Which of 9 crystals of two elements has an effective electron mass of 0.16 mₑ, within 0.01 mₑ? This was determined by calculating the effective electron mass of one candidate at a time in PySCF 2.15.1 with PBEsol+D3(BJ). Geometries were taken from a previous relaxation with PBEsol. Values of band gap known from earlier calculations are listed below for each candidate:

```
candidate           band gap (eV)
SiC (zinc blende)             1.3
AlN (wurtzite)                4.2
GaN (zinc blende)             1.6
ZnSe (zinc blende)            1.1
GaP (zinc blende)             1.5
ZnS (zinc blende)             2.0
ZnO (zinc blende)             0.5
KH (rock salt)                3.1
GaAs (zinc blende)            0.3
```

Since earlier results for crystals of two elements show that a larger effective electron mass is mostly found together with a larger band gap, the candidates were chosen accordingly. The first candidate is ZnSe, for which an effective electron mass of 0.08 mₑ is obtained. As the result is below the target, GaN was chosen next for its larger band gap (1.6 eV). This gives 0.15 mₑ. This crystal is thus the one that was sought, found after two runs.